# The strain along [100] under uniaxial stress that brings SiGeO4 (P2_1) to the wanted volume per atom

The question is at which strain along [100] under uniaxial stress the volume per atom of SiGeO4 (P2_1) reaches 15.769 Å³, within 0.010 Å³. I answer it with PBEsol calculations in CP2K. I can run the calculations at 0, +0.5, +1 and +1.5 % and at no other settings.

My first run is at 0 %. It gives 15.687 Å³.

At this point the result is too low, and stretching a crystal usually gives it more volume. That points to +1 %, and the run there gives 15.862 Å³.

A straight line through the last two results points to about +0.47 %. I run +0.5 %, the closest setting available, and it gives 15.773 Å³.

That result is close enough to 15.769 Å³, and the search ends after three runs.